The aim is to identify one of 13 crystals of four elements with a maximum lasting d-shell moment of 0.90 μB, accurate to 0.08 μB, and PBEsol+DMFT calculations in w2dynamics are carried out candidate by candidate. All crystals were first relaxed at the r2SCAN+D3(BJ) level, and these structures were then used throughout. The DMFT results are for the paramagnetic state at 600 K. Previous calculations have established the maximum instantaneous d-shell moment for each candidate, and the table that follows gathers these results.

| candidate | structure | max. instantaneous moment of a d shell (μB) |
|---|---|---|
| TiMoSe2S2 | P3m1 | 1.754 |
| WMoSe2S2 | P3m1 | 1.741 |
| Zr3TiSe4S4 | Cm | 1.434 |
| Ti2VTe2S4 | C2/m | 2.448 |
| TiWSe2S2 | P3m1 | 1.484 |
| WMo3SeS7 | Cm | 1.733 |
| ZrTiSe2S4 | Pm | 1.482 |
| VPt2Te3Se3 | P3m1 | 2.570 |
| WMo3Se6S2 | Cm | 1.749 |
| NbPt2Te3Se3 | P3m1 | 1.792 |
| WMo3Se4S4 | Cm | 1.740 |
| FeSn2C6N6 | P-3 | 1.436 |
| NbW2MoS8 | Pmm2 | 1.740 |

Earlier results for crystals of four elements point to a common trend: where the maximum instantaneous d-shell moment is larger, the maximum lasting d-shell moment is mostly larger as well. This relation guided the choice of candidates. Beginning with TiMoSe2S2, one obtains a maximum lasting d-shell moment of 0.05 μB. The value lies below the target, which points to a candidate whose maximum instantaneous d-shell moment is larger. For Ti2VTe2S4, with 2.448 μB, the result is 1.99 μB. The value lies above the target, which points to a candidate whose maximum instantaneous d-shell moment is smaller. For NbPt2Te3Se3, with 1.792 μB, the result is 0.37 μB. In this case the search was unsuccessful. Its guiding rule and the data gathered indicate that the wanted crystal would have a maximum instantaneous d-shell moment between 1.792 μB and 2.448 μB. Because no untested candidate lies within that interval, the search stopped at this point, with NbPt2Te3Se3's value of 0.37 μB as the nearest result.